# Finding a given band gap among crystals that contain indium

Which of 10 crystals that contain indium has a band gap of 1.57 eV within 0.03 eV? Candidates calculated in turn with SCAN using VASP. Relaxation was done separately, with r2SCAN. Known mean atomic mass for all candidates:

| candidate | structure | mean atomic mass (u) |
|---|---|---|
| Al2Ga5InSb2P6 | Fmm2 | 59.17 |
| In2BiSb | P-4m2 | 140.09 |
| AlIn4Sb2As3 | R3m | 95.45 |
| InAlN2 | Cm | 42.45 |
| In5Ag4Au2Sn | Cm | 126.52 |
| AlIn2SbAs2 | Imm2 | 88.04 |
| Ga3In2As4P | R3m | 76.95 |
| Sr3Ca5In2Bi2 | Fmm2 | 92.57 |
| Al2GaInSbAs3 | P1 | 73.13 |
| InAg | CsCl type | 111.34 |

Earlier results for crystals that contain indium show that a higher mean atomic mass mostly goes with a smaller band gap. This guides the choice of candidates here.

1. First candidate: In2BiSb. Band gap: 0.00 eV.
2. Below target, so lower mean atomic mass next: Al2Ga5InSb2P6, mean atomic mass 59.17 u, gives 0.87 eV.
3. To bring the result up, InAlN2 is calculated next, with a lower mean atomic mass of 42.45 u. It gives 1.58 eV.

Accepted as the crystal looked for. Total: three runs.